To see at which strain along [1-100] under uniaxial stress Zn2TeS (P3m1) attains a volume per atom of 24.07 Å³, within 0.01 Å³, we run a sequence of calculations with Stillinger-Weber in LAMMPS 22 Jul 2025. We should keep in mind that runs can only be made at the following settings: -2.25, -1.5, -0.75 and 0 %.

The first calculation is done at -2.25 %. It gives 24.03 Å³.

The value so far is too low. Since stretching a crystal usually gives it more volume, the next setting should lie on the side this indicates, and so we take -1.5 %, which gives 24.07 Å³. The result is close enough to the target of 24.07 Å³, and no further runs are needed.